Finding a crystal with a given effective electron mass among crystals of space group Fm-3m

This search looks through 14 crystals of space group Fm-3m for an effective electron mass of 0.237 mₑ, within 0.010 mₑ. I ran PBEsol calculations in the unnamed code for one candidate after another. From earlier calculations I already have the band gap for every candidate, as shown in the following table.

```
candidate,band gap (eV)
Ca2TiSiO6,2.50
Ca2LaNbO6,2.97
YNbPb2O6,2.22
K2TeCl6,2.39
K2MgZnF6,5.57
ZrHfPb2O6,2.36
Na6CdI8,2.57
Ag2SeBr6,0.73
Ba2MgTeO6,2.14
Ca2MgTeO6,2.90
SrCaZr2O6,3.30
MgGe2TeO6,2.04
K2NaAlF6,7.03
TiSnPb2O6,2.57
```

Earlier results for crystals of space group Fm-3m link the two properties: a larger band gap mostly means a larger effective electron mass. I pick the candidate accordingly.

1. Starting candidate: YNbPb2O6, result 0.272 mₑ.
2. The result is above the target. Next came MgGe2TeO6, with a smaller band gap of 2.04 eV, which gave 0.318 mₑ.
3. Against the rule of thumb, MgGe2TeO6 moved away from the target. Since the band gap does not decide everything, I carried on. To bring the value down, I picked Ag2SeBr6, with a smaller band gap (0.73 eV), and got 0.236 mₑ.

The calculation for Ag2SeBr6 gave 0.236 mₑ, which meets the target of 0.237 mₑ. The search took three runs.